For GeSn2Te2Se (P-3m1), the aim is an in-plane stress of 0.87 GPa, within 0.10 GPa. The question is what biaxial strain in the (0001) plane gets there, and PBEsol calculations in GPAW answer it. The calculations can only be run at a fixed set of settings: -1.6, -0.8, +0.8 and +1.6 %.

To begin with, a calculation at −0.8 % yields −0.58 GPa. It is well established that more stretching needs more tensile stress. Given that the current value is too low, +1.6 % is the natural next choice, and it yields 0.89 GPa. That is within the tolerance, so the search ends after two runs.